Which of 11 crystals that contain zirconium has a band gap of 3.807 eV, within 0.200 eV? Candidates are calculated one by one with rSCAN in VASP 6.6.1. All structures were relaxed with PBE before these calculations.

Mean atomic mass is already known for all candidates:

| candidate | structure | mean atomic mass (u) |
|---|---|---|
| ZrTiSi2O8 | P1 | 27 |
| SrZr2PbO6 | Pmm2 | 57 |
| ZrCu | CsCl type | 77 |
| ZrWSe5 | I4mm | 96 |
| BaZrS3 | P6_3/mmc | 65 |
| CaZrO3 | cubic perovskite | 36 |
| Zr2CN | P4/mmm | 52 |
| ZrHfNb3N5 | Imm2 | 62 |
| Zr3NbC4 | R-3m | 52 |
| CaZrNb2O8 | C2 | 37 |
| SrZrO3 | I4/mcm | 45 |

Earlier results on crystals that contain zirconium show a trend: where mean atomic mass is higher, band gap is mostly smaller. Candidates are chosen with this in mind. Starting with ZrHfNb3N5, the band gap comes out as 0.000 eV. Result too low. Next candidate ZrTiSi2O8, mean atomic mass 27 u, lower than before. Result 4.561 eV. Straight-line estimate for mean atomic mass: 33 u. Of the remaining crystals, CaZrO3 (36 u) comes closest. Result 3.817 eV. The result is close enough to 3.807 eV, so this crystal is the one. Search finished.